Calculations with PBEsol in FLEUR are used to find the biaxial strain in its plane at which the band gap of Bi2Sb4Te6Se3 (single layer) equals 0.446 eV within 0.020 eV. The calculations start from structures already relaxed with PBE. Runs are restricted to 0, +1, +2 and +4 %, and the search is confined to these settings.

The first run, at 0 %, gives 0.645 eV. The search began at the limit of the available settings, and the result there was too high. With only one direction left open, the next run took +2 % and returned 0.455 eV. This is within the tolerance. The search is complete after two runs.